## Finding the strain along [0001] under uniaxial stress that gives MgSiO3 (R3c) the uniaxial stress I want

The aim is to locate the strain along [0001] under uniaxial stress for which the uniaxial stress of MgSiO3 (R3c) comes to -10.689 GPa within 1.000 GPa, using MACE-MPA-0 in MACE. The calculations can only be done at -3, -1.5, +1.5 and +3 %, not at values in between.

At +1.5 %, the first result is 4.841 GPa. The value so far is too high, and since more stretching needs more tensile stress, the next setting to try is -1.5 %, which gives -5.213 GPa. A straight line through the last two runs reaches the target at about -3.1 %. The nearest available setting is -3 %, which gives -10.672 GPa. The result is within the tolerance, which ends the search after three runs.